Matching a prescribed Grüneisen parameter within crystals with the fcc structure

Which of 9 crystals with the fcc structure has a Grüneisen parameter of 2.2, to within 0.1? The Grüneisen parameter is obtained candidate by candidate from PBEsol calculations in Quantum ESPRESSO. Values of bulk modulus for the candidates, obtained in earlier calculations, are collected in the table below.

| candidate | bulk modulus (GPa) |
|---|---|
| Ir | 387 |
| Au | 178 |
| Ti | 114 |
| Rh | 298 |
| Pt | 293 |
| Y | 42 |
| Re | 393 |
| Pd | 208 |
| Ag | 119 |

Among crystals with the fcc structure, a higher bulk modulus has in earlier results mostly gone together with a larger Grüneisen parameter, and the selection follows this relation.

The search begins with Re, whose Grüneisen parameter comes out as 2.7. This is too high, so a crystal with a lower bulk modulus is taken next: Rh, whose bulk modulus is 298 GPa. It gives 2.3. The result matches the target of 2.2 within the tolerance, so this is the crystal that was looked for.